Which of the films with (10-10) faces that contain zirconium has the wanted surface energy

Among 14 films with (10-10) faces that contain zirconium, we look for one that reaches a surface energy of 1.7 J/m², within 0.1 J/m², calculating each candidate with PET-OMAD-S in UPET 0.3.1. Earlier calculations provide the following values of the mean nearest-neighbour distance for the candidates.

```
candidate        crystal structure    film  mean nearest-neighbour distance (Å)
Zr2NbC2N(10-10)              P-3m1  11.2 Å                               2.1696
MgZrN2(10-10)                 R-3m   4.7 Å                               2.0725
ZrHf2C3(10-10)               P-3m1   5.7 Å                               2.1284
ZrN(10-10)               NiAs type   8.3 Å                               2.2378
Zr3CN2(10-10)                P-3m1  11.3 Å                               2.1797
Zr2VN3(10-10)                P-3m1  10.9 Å                               2.0721
Zr2AlN(10-10)             P6_3/mmc   5.6 Å                               2.3140
Zr2AlC(10-10)             P6_3/mmc  14.2 Å                               2.4080
YZrN2(10-10)                  R-3m   9.5 Å                               2.1758
Zr(10-10)                      hcp  16.5 Å                               3.0804
ZrTa2C3(10-10)               P-3m1   5.5 Å                               2.0384
ZrMo2N3(10-10)              P6_322  13.0 Å                               2.1395
ZrTiN2(10-10)                 R-3m   4.5 Å                               1.9892
ZrHfC2(10-10)                 R-3m   4.7 Å                               2.1534
```

Earlier results for films with (10-10) faces that contain zirconium guide the search. In these crystals, the surface energy is mostly lower when the mean nearest-neighbour distance is larger.

1. The first candidate, ZrTa2C3(10-10), gives 4.0 J/m².
2. Too high, so we pick a crystal with a larger mean nearest-neighbour distance, namely Zr(10-10) at 3.0804 Å. It yields 1.7 J/m².

That matches the target of 1.7 J/m², and the search stops after two runs.